# A screen of crystals that contain lithium by density

Among 12 crystals that contain lithium, the question is which has a density of 2.219 g/cm³, within 0.200 g/cm³. To answer it, candidates are calculated in turn with r2SCAN in VASP. Each candidate's mean atomic mass is known from the start and appears in the following table.

```
candidate           mean atomic mass (u)
LiVO2 (R-3m)                        22.5
LiRhO2 (R-3m)                       35.5
Li2MoGeS6 (R-3)                     37.5
Li5GaTeN2 (P4/mmm)                  28.9
LiBO2 (P2_1/c)                      12.4
NaLiTa2Se6 (Cmmm)                   86.6
LiLa2FeO6 (R-3)                     43.7
Li2AlGaTe4 (Pc)                     77.6
LiC (Immm)                           9.5
LiHf2AlO6 (P4/mmm)                  48.7
Na2LiF4 (spinel)                    18.4
K2LiVS4 (Fddd)                      33.0
```

For crystals that contain lithium, previous results suggest a simple guide: where the mean atomic mass is higher, the density is mostly higher as well. The candidates are picked with this in mind.

The search starts with Na2LiF4, which gives 2.443 g/cm³.

Because this is too high, we try LiBO2, which has a lower mean atomic mass (12.4 u), and obtain 2.258 g/cm³.

This crystal meets the target of 2.219 g/cm³, and the search stops after two runs.